Setting the in-plane stress of W4MoN5 (P-6m2) by varying the biaxial strain in the (0001) plane

This part of the report searches for the biaxial strain in the (0001) plane that gives W4MoN5 (P-6m2) an in-plane stress of -4.8 GPa, within 0.9 GPa, based on calculations with PET-MAD-S 1.6 in UPET 0.3.1. Only the settings -1.6, -0.8, +0.8 and +1.6 % were available for the runs.

The search begins at -1.6 %, where the result is -10.3 GPa.

It is known that more stretching needs more tensile stress. As the current value was too low, this pointed towards +0.8 %, and that run returned 4.0 GPa.

A straight line through the last two runs reaches the target at about -0.68 %, so the next run was made at the nearest available setting, -0.8 %, which gives -4.7 GPa.

This meets the target of -4.8 GPa within the tolerance, which brought the search to an end.